At which share of As replaced by P does AlGa4Sb2As3 (Cm) reach a lattice parameter a of 13.67 Å, within 0.02 Å? I worked this out with PBE calculations in VASP 6.6.1. The setup allows runs at 0, 33.3, 66.7 and 100 %, but not at any other setting.

I started at 33.3 %, which gave 13.80 Å.

The value was above the target, so I added a run at 0 % to see the direction. That gave 13.91 Å.

A straight line through the last two runs reaches the target at about 73 %. The nearest setting available is 66.7 %, which gave 13.68 Å.

Since that falls inside the tolerance, no further runs were needed. In total it took three runs.

Below is a table of all the runs described above, in the order I made them.

```
share replaced (%)  a (Å)
33.3                13.80
0                   13.91
66.7                13.68
```